Matching a target formation energy within crystals of four elements

This search covered 12 crystals of four elements and sought a formation energy of -0.66 eV/atom, within 0.06 eV/atom. Each candidate was calculated individually with r2SCAN using the unnamed code.

Prior calculations supplied the mean nearest-neighbour distance for the candidates, which is tabulated as follows.

| candidate | mean nearest-neighbour distance (Å) |
|---|---|
| In7Sb2As4P (R3m) | 2.65 |
| Al4CdAs4Se (R3m) | 2.47 |
| CuAg2Pd3Sn2 (Pmm2) | 2.80 |
| Al6CoCuMo (I4mm) | 2.46 |
| ScGeBiTe4 (Cmme) | 2.96 |
| Ca2Mg4Te3S3 (C2/m) | 2.70 |
| NaCuAg2I4 (P-42m) | 2.73 |
| Al2Ga4As3P3 (P3m1) | 2.39 |
| Zr2TiTaN4 (P4/mmm) | 2.23 |
| ZrV2CN2 (P3m1) | 2.11 |
| Ba2HfRuO6 (P4/mmm) | 2.20 |
| Al5SbAsP3 (R3m) | 2.41 |

Among crystals of four elements, a larger mean nearest-neighbour distance had mostly gone with a higher formation energy in earlier results, and this was used to select the next candidate.

The first candidate was Zr2TiTaN4, with a calculated formation energy of -1.67 eV/atom. As the result was too low, In7Sb2As4P followed, with a larger mean nearest-neighbour distance of 2.65 Å. It gave -0.31 eV/atom. From a straight line through the two latest results, the target was expected near a mean nearest-neighbour distance of 2.54 Å. We therefore calculated Al4CdAs4Se, with 2.47 Å, and obtained -0.65 eV/atom. This crystal was accordingly the one sought, and no further candidates were examined after three runs.